### Finding the pressure at which IrSi (Pnma) has a desired lattice parameter c

Using MACE with MACE-MPA-0, we searched for the pressure that brought the lattice parameter c of IrSi (Pnma) to 6.318 Å, within a tolerance of 0.005 Å. Only the settings 0, 2.5, 5, 7.5 and 10 GPa were available for the calculations.

The starting point was 0 GPa, with a result of 6.249 Å.

An extreme setting was used first, and its result was too low. This left settings on one side only. Of these, 5 GPa was calculated next, with a result of 6.292 Å.

Drawing a straight line through the last two points gave an estimate of about 8.0 GPa. The nearest available setting was 7.5 GPa, which gave 6.321 Å.

The target of 6.318 Å was thus met within the tolerance, and no further runs were made.